At which biaxial strain in the (001) plane does the density of La2YCu3O6 (C2/m) reach 5.177 g/cm³, to within 0.008 g/cm³? Calculations with SevenNet-l3i5 in SevenNet are used to find out. Runs are possible at -1.5, 0, +1.5 and +3 % and at no other settings.

Starting at +3 %, we obtain 5.071 g/cm³.

The current value is too low. It is known that stretching a crystal usually lowers its density, so the appropriate next step is 0 %, for which the value is 5.177 g/cm³.

That is close enough to the target to count, and the search ends here.